For LaYSc2O6 (Cm), we looked for the strain along [100] under uniaxial stress at which the effective hole mass was 1.679 mₑ, give or take 0.005 mₑ. We ran LDA in CP2K at one setting after another. We restricted ourselves to 0, +0.75, +1.5 and +2.25 %, because no calculations could be carried out at any other setting.

At 0 %, the first calculation gave 1.749 mₑ. We had started at one end of the range, and the result there was already too high. Because no setting lay further out on that side, the search could only continue in the other direction. The next run used +0.75 % and returned 1.715 mₑ. A straight line through the last two runs reached the target at about +1.54 %. The nearest setting available was +1.5 %, which gave 1.678 mₑ. This was within the tolerance, so the search stopped here.